Finding the biaxial strain in its plane that gives InTe (single layer) a target mean nearest-neighbour distance

For InTe (single layer), we look for the biaxial strain in its plane at which the mean nearest-neighbour distance comes to 2.8410 Å within 0.0010 Å. All runs use PBE and are done in VASP. Runs can be done at -2, -1, 0, +1 and +2 %, but not at any setting in between or beyond.

A first calculation at 0 % yields 2.8541 Å.

The current result is too high. Given that stretching a crystal usually moves its atoms apart, the setting −1 % is the sensible next step, and it yields 2.8469 Å.

From a straight line through the two latest results, the target should be reached at about −1.8 %. Running at −2 %, the nearest option, gives 2.8403 Å.

This lies within the tolerance, and we stop here after three runs.